### Search over biaxial strain in the (001) plane for a target density in Cu2NF (P-4m2)

At which biaxial strain in the (001) plane does the density of Cu2NF (P-4m2) come to 5.93 g/cm³, within 0.01 g/cm³? We answer this with PET-MAD-S 1.6 runs in UPET. We can run the calculations only at -2.4, -1.6, -0.8 and 0 %.

First run at 0 %: 5.79 g/cm³. The current value is too low. Because stretching a crystal usually lowers its density, the search continues with -0.8 % and gets 5.85 g/cm³. The linear estimate from the last two runs points to -1.87 %. We run at -1.6 %, the closest setting we have, and get 5.91 g/cm³. Still short of the target after a step in the right direction. A run further on, at -2.4 %, gives 5.97 g/cm³. No setting meets the target. The neighbouring settings -2.4 % and -1.6 % bracket 5.93 g/cm³, yet both miss the tolerance. -1.6 % comes closest at 5.91 g/cm³, and linear interpolation puts the target near -1.87 %.